The aim is to find, among 10 crystals that contain gallium, one whose minimum optical phonon frequency is 47 cm⁻¹ to within 5 cm⁻¹. Each candidate is calculated in turn with r2SCAN, using the unnamed plane-wave code. The following table gives the known mean atomic mass of each candidate.

| candidate | mean atomic mass (u) |
|---|---|
| Mg2GaAgSe4 (I-42m) | 67.8 |
| GaCuHg2Se4 (I-4) | 106.3 |
| Ga5Sb4As (R3m) | 91.1 |
| Al2GaInP4 (P-4m2) | 45.3 |
| AlGaSbP (Pmm2) | 62.4 |
| Ga2O3 (R-3c) | 37.5 |
| ScGa3O6 (R3) | 35.0 |
| AlGaInP3 (Imm2) | 50.7 |
| AlGa2In3As6 (P31m) | 80.0 |
| GaI3O9 (P6_3) | 45.7 |

Past results for crystals that contain gallium point the way: a higher mean atomic mass has mostly come with a lower minimum optical phonon frequency, and the choice follows from that. The search begins with GaCuHg2Se4. Its minimum optical phonon frequency is 29 cm⁻¹. That is too low, so a crystal with a lower mean atomic mass is next: Ga5Sb4As, whose mean atomic mass is 91.1 u. It gives 36 cm⁻¹. Following a straight line through the two latest results, we aim for a mean atomic mass of about 67.2 u. That points to Mg2GaAgSe4 (67.8 u), which gives 47 cm⁻¹. This is the crystal we were looking for, so the search stops here.